## Finding the strain along [111] under uniaxial stress at which Ba (bcc) reaches a set mean nearest-neighbour distance

Using optB86b-vdW in VASP, runs at several settings of strain along [111] under uniaxial stress are made until the mean nearest-neighbour distance of Ba (bcc) lies within 0.005 Å of 4.180 Å. The setting must be one of -2.4, -1.2, 0, +1.2 and +2.4 %, as no other runs are possible.

Run one is made at 0 % and gives 4.234 Å.

Next step: −2.4 %, chosen because the value is too high and stretching a crystal usually moves its atoms apart. This run gives 4.132 Å.

Next comes −1.2 %, the available setting nearest to −1.3 %, where a straight line through the last two runs reaches the target. It gives 4.183 Å.

The search therefore ends here, after three runs, with a result close enough to 4.180 Å.